**Search among crystals that contain selenium for a given band gap**

Which of 13 crystals that contain selenium has a band gap of 2.847 eV, within 0.100 eV? Candidates are calculated one after another with PBE, run in the unnamed code.

Earlier calculations give the following values of formation energy for the candidates.

| candidate | formation energy (eV/atom) |
|---|---|
| Sn4Se7S (R3m) | -0.3355 |
| GaCuSeS (I2_12_12_1) | -0.5255 |
| Pb4TeSeO2 (P2/m) | -0.5882 |
| ZnCd3Se2S2 (Pmm2) | -0.6566 |
| Zn2Cd2TeSe3 (Pmm2) | -0.5949 |
| GeSe2O6 (P2_1/c) | -0.9907 |
| Zn5HgSe2S4 (Cm) | -0.6581 |
| TiSe2O6 (P2_1/c) | -1.5131 |
| Cd2PbSe2S (P-3m1) | -0.5086 |
| Mg3Zn3TeSe3S2 (P31m) | -0.9543 |
| HfSeO5 (Pnma) | -1.7794 |
| InCd2AgSe4 (Cm) | -0.5105 |
| Lu4Se3S (Pm-3m) | -1.5786 |

Previous results for crystals that contain selenium indicate that a higher formation energy mostly comes with a smaller band gap. Candidates were chosen with this in mind.

For InCd2AgSe4, taken first, the band gap is 0.000 eV.

Since the last value falls short of the target, a candidate with a lower formation energy is chosen. HfSeO5 (-1.7794 eV/atom) gives 2.779 eV.

This crystal meets the target. The search was completed in two runs.